**Finding the thickness of a film with (100) faces that gives RuO2 (rutile) a chosen work function**

For RuO2 (rutile), the work function should reach 5.415 eV, within 0.010 eV. The task is to find the thickness of a film with (100) faces at which this happens. Each run is a PBE calculation in CP2K. The atomic positions and cells were relaxed with PBEsol beforehand. Results can be computed for 4.5, 6.7, 8.9 and 11.2 Å, but not for any other setting.

The first run, at 6.7 Å, gives 5.654 eV.

So far the value is too high. A single run cannot show the direction. The next run is at 4.5 Å. It gives 5.410 eV. The target of 5.415 eV is met within the tolerance. The search took two runs.